# Identifying, among crystals of space group P1 that contain nitrogen, a crystal of given lattice parameter a

Which of 10 crystals of space group P1 that contain nitrogen has a lattice parameter a of 5.55 Å, within 0.06 Å, is determined by calculating the lattice parameter a of one candidate at a time with PET-MAD-S 1.6+D3(BJ) in UPET 0.3.1. The candidates and their known mean atomic mass are listed below.

| candidate | mean atomic mass (u) |
|---|---|
| MgZnSiGeN4 | 30.80 |
| Al4GaInN6 | 31.38 |
| Al3GaB2N6 | 21.36 |
| Al3InB2N6 | 25.12 |
| YAl6GaIn4N12 | 39.50 |
| MgZn3Si2Ge2N8 | 33.37 |
| ZrZn4SiGeSnN8 | 42.76 |
| Sc5Ga2InN8 | 36.94 |
| ScGaIn2N4 | 50.04 |
| Al3Ga2InN6 | 34.94 |

Earlier results show that for crystals of space group P1 that contain nitrogen the lattice parameter a is mostly larger when the mean atomic mass is higher. The choice of candidates follows this trend.

For the first candidate, Al3InB2N6, the lattice parameter a comes out as 4.73 Å. Since the value falls short of the target, the search moves to a higher mean atomic mass and takes Sc5Ga2InN8 (36.94 u). Its result is 5.86 Å. Joining the two latest results by a straight line gives a mean atomic mass of roughly 33.70 u for the target. Among those left, MgZn3Si2Ge2N8, with 33.37 u, lies nearest. Its result is 5.09 Å. The last two results, taken on a straight line, reach the target at a mean atomic mass of approximately 35.50 u. The candidate closest to this value is Al3Ga2InN6 (34.94 u), for which the result is 5.53 Å. The result agrees with the target of 5.55 Å within the tolerance, and this crystal is therefore the one that was sought.